The task is to find which of 13 crystals that contain aluminium has a longitudinal speed of sound of 5.02 km/s, within 0.10 km/s. The longitudinal speed of sound is calculated for one candidate at a time, with MACE-MPA-0 in MACE 0.3.16. The following table gives the mean atomic mass of each candidate, known beforehand.

<table>
<tr><th>candidate</th><th>mean atomic mass (u)</th></tr>
<tr><td>Al5GaAs3N3 (P3m1)</td><td>39.28</td></tr>
<tr><td>Ti12Al3InN4 (Im-3m)</td><td>41.31</td></tr>
<tr><td>Ba6AlGaO10 (I-42m)</td><td>60.04</td></tr>
<tr><td>Al4NiCu (C2/m)</td><td>38.36</td></tr>
<tr><td>Al3BSb2As2 (Pmm2)</td><td>60.64</td></tr>
<tr><td>Al2CoNi2 (I4/mmm)</td><td>46.06</td></tr>
<tr><td>Mg2ScAl3O8 (R-3m)</td><td>21.61</td></tr>
<tr><td>AlIn2N3 (Cmc2_1)</td><td>49.77</td></tr>
<tr><td>YZnAlPd (F-43m)</td><td>71.92</td></tr>
<tr><td>YAlAsN (P3m1)</td><td>51.20</td></tr>
<tr><td>ScHfAlGa (Imma)</td><td>80.04</td></tr>
<tr><td>Al3Te4 (Fd-3m)</td><td>84.48</td></tr>
<tr><td>AlGa2Sb2As (Imm2)</td><td>80.81</td></tr>
</table>

Among crystals that contain aluminium, a higher mean atomic mass mostly goes with a lower longitudinal speed of sound. The search uses this to pick candidates.

Al3Te4 is calculated first. It gives 3.99 km/s.

Too low a value calls for a lower mean atomic mass. The next candidate is ScHfAlGa, at 80.04 u. The result is 4.87 km/s.

This result is too low. A crystal with a lower mean atomic mass is therefore next. This is Al3BSb2As2, with a mean atomic mass of 60.64 u. It gives 4.92 km/s.

The result matches the target of 5.02 km/s within the tolerance. The search ends with this crystal.